For BN (wurtzite), which pressure gives a mean nearest-neighbour distance of 1.5516 Å, within 0.0006 Å? Each run is a PBEsol calculation in VASP. Runs can be made only at 0, 2.5, 5, 7.5 and 10 GPa. Settings in between cannot be run.

The search begins at 5 GPa, with a result of 1.5535 Å. Because pressure usually brings the atoms closer together and the current value is too high, the next setting to try is 10 GPa. This yields 1.5474 Å. Draw a straight line through the last two results. It meets the target at roughly 6.6 GPa. Next run: 7.5 GPa, giving 1.5504 Å. No setting reaches 1.5516 Å within the tolerance. The two neighbouring settings 5 GPa and 7.5 GPa give results on either side of it. Of these, 7.5 GPa is closer, with 1.5504 Å. Drawing a straight line between the results gives roughly 6.5 GPa.